**Which of the crystals that contain cadmium has the wanted Young's modulus**

We search 11 crystals that contain cadmium for a Young's modulus of 30 GPa, allowing 3 GPa. The candidates are calculated one after another with SevenNet-l3i5, using SevenNet 0.13.0.

From earlier calculations we know the volume per atom of each candidate. These values are collected below.

\begin{tabular}{lrr}
\hline
candidate & structure & volume per atom (Å³) \\
\hline
AlInCdO4 & R3m & 12.726 \\
MgCd2S3 & P3m1 & 25.138 \\
CdCu2SiO4 & P-3m1 & 12.220 \\
Cd6Se5S & R3 & 29.321 \\
CdSe & wurtzite & 29.978 \\
MgAl4CdO8 & F-43m & 10.357 \\
Cd4TeSe3 & P-43m & 31.398 \\
Cd2FeAgTe4 & Cm & 33.679 \\
ZnCd2Hg3Te3Se3 & Cm & 32.327 \\
ScCd & CsCl type & 22.320 \\
ZnCdO2 & P-4m2 & 14.596 \\
\hline
\end{tabular}

The choice is guided by earlier results for crystals that contain cadmium, in which a larger volume per atom mostly comes with a lower Young's modulus. The search starts with MgCd2S3, which gives 43 GPa. Since the value is too high, we choose CdSe, whose volume per atom is larger, at 29.978 Å³. Its result is 36 GPa. Too high. A larger volume per atom should help, so the next candidate is Cd4TeSe3, with a volume per atom of 31.398 Å³. It gives 35 GPa. The result is above the target. We therefore turn to a crystal with a larger volume per atom, namely ZnCd2Hg3Te3Se3 (32.327 Å³), and obtain 32 GPa. Since this result lies within the tolerance, this crystal is the one sought.